Calculations with PET-OMat-S in UPET are used to locate the biaxial strain in the (110) plane at which the volume per atom of Hf2N (rutile) equals 15.939 Å³ to within 0.040 Å³. Runs are available only at -2.4, -1.2, 0, +1.2 and +2.4 %.

We begin at −2.4 % and obtain 15.070 Å³. The current value is too low, and stretching a crystal usually gives it more volume. This points to 0 % as the next setting. It gives 15.526 Å³. From the last two runs, a straight line places the target at roughly +2.2 %, so the nearest available setting, +2.4 %, is run next and gives 15.966 Å³. The run at +2.4 % gives 15.966 Å³, which meets the target. In total, three runs were needed.